Take 8 crystals of space group Cm that contain selenium. We look for a band gap of 1.040 eV, with a tolerance of 0.020 eV. We calculate one crystal after another with PBE in GPAW 26.7.0.

From earlier calculations, we already know the formation energy of each candidate. Here they are.

| candidate | formation energy (eV/atom) |
|---|---|
| In4Se2SCl | -0.413 |
| ZnCd3Se4 | -0.636 |
| In4Se2SI | -0.342 |
| Mg3Sn2PbSe3S3 | -0.843 |
| CdHg3Te2SeS | -0.272 |
| Mg2Cd3TeSe4 | -0.818 |
| In4Se2SBr | -0.386 |
| Pb2SeS | -0.503 |

Among crystals of space group Cm that contain selenium, earlier results link the two properties. A higher formation energy mostly comes with a smaller band gap. That guides the next choice.

We calculate In4Se2SBr first and get 0.000 eV. Too low. We move to Mg2Cd3TeSe4, whose formation energy is lower at -0.818 eV/atom. That gives 1.041 eV. This is close enough to 1.040 eV. So this crystal is the one we wanted.